### Crystals of two elements screened for a target c-axis product of resistivity and mean free path

A crystal with a c-axis product of resistivity and mean free path of 13.97 ×10⁻¹⁶ Ω m² (tolerance 0.80 ×10⁻¹⁶ Ω m²) is sought among 10 crystals of two elements. Each candidate is calculated in turn, using PBEsol in the unnamed code. Values of volume per atom for the candidates are known from earlier calculations and are given in the following table.

\begin{tabular}{lrr}
\hline
candidate & structure & volume per atom (Å³) \\
\hline
BaSi2 & CdI2 type & 24.45 \\
Sr2N & R-3m & 28.58 \\
GaAg3 & P-3m1 & 16.54 \\
PtRh3 & I4/mmm & 13.87 \\
RuMo & R-3m & 14.36 \\
AuPt & R-3m & 15.94 \\
Nb3C2 & P-3m1 & 12.78 \\
Ta2Si & CdI2 type & 17.16 \\
TiW3 & P4/mmm & 15.55 \\
NbS & WC type & 15.17 \\
\hline
\end{tabular}

The selection was guided by earlier results for crystals of two elements, according to which those with a larger volume per atom mostly have a larger c-axis product of resistivity and mean free path. The first candidate is GaAg3. Its c-axis product of resistivity and mean free path comes out as 10.80 ×10⁻¹⁶ Ω m². To raise the value, BaSi2 is calculated (volume per atom 24.45 Å³, larger): 25.64 ×10⁻¹⁶ Ω m². From a straight line through the latest two points, a volume per atom of about 18.23 Å³ is expected. Ta2Si (17.16 Å³) is calculated next: 18.95 ×10⁻¹⁶ Ω m². Closest result so far: 10.80 ×10⁻¹⁶ Ω m², for GaAg3. By the guiding rule and the computed values, the wanted volume per atom should fall between 16.54 Å³ and 17.16 Å³. No untried candidate is found there, so the search toward 13.97 ×10⁻¹⁶ Ω m² is closed after three runs.